Question for this entry: at which strain along [110] under uniaxial stress does the mean nearest-neighbour distance of K2SnCl6 (Fm-3m) come to 2.674 Å (within 0.001 Å)? I answer it with PET-MAD-S 1.6 runs in UPET 0.3.1. I can only run the calculations at -2.25, -1.5, -0.75 and 0 %.

Starting at 0 %, I get 2.687 Å. Result is too high. From physics, stretching a crystal usually moves its atoms apart. Next I ran −1.5 %, and it gave 2.674 Å. That matches 2.674 Å within tolerance. Done.